Target: a Young's modulus of 131.2 GPa (tolerance 2.0 GPa) for InP (zinc blende), adjusted through the share of In replaced by Ga. Method: PBEsol, VASP. Calculations are available only at 0, 25, 50, 75 and 100 %.

A first run was made at 0 %. It gives 82.7 GPa. An end setting was used first and its value is too low. Only one side is left to search, and 25 % comes next, with 92.9 GPa. Moving on in the same direction to 75 % gives 115.7 GPa. The last step went in the right direction but not far enough, so the next run was made further on, at 100 %. It gives 132.6 GPa. This value lies within the tolerance of the target, and the search stops here.